Among 10 crystals that contain cadmium, we look for one whose Debye temperature comes to 206 K, with a tolerance of 4 K. We compute the Debye temperature candidate by candidate, using Stillinger-Weber in LAMMPS. The following table shows the volume per atom of the candidates, which earlier calculations provide.

```
candidate          volume per atom (Å³)
CdHg2Se2S (Imm2)                   27.0
ZnCd2HgS4 (Pm)                     23.6
Zn3CdSeS3 (Pm)                     21.9
HgCdSe2 (P3m1)                     27.9
ZnCd2HgS4 (P-4m2)                  23.5
ZnCd3TeSe3 (P3m1)                  27.9
ZnCd2Te3 (C2)                      32.0
Cd4HgSe4S (R3m)                    27.2
Zn2Cd3HgTe6 (Cm)                   32.0
CdHg3Te2S2 (Cmm2)                  29.1
```

Earlier results show a trend for crystals that contain cadmium. When their volume per atom is larger, their Debye temperature is mostly lower, so I let this guide the choice.

We begin the search with ZnCd2Te3. Its Debye temperature comes out as 196 K. Since the last value is too low, the next candidate is HgCdSe2, with a smaller volume per atom of 27.9 Å³. We obtain 205 K. We reach the target with HgCdSe2, which gives 205 K, after two runs in total.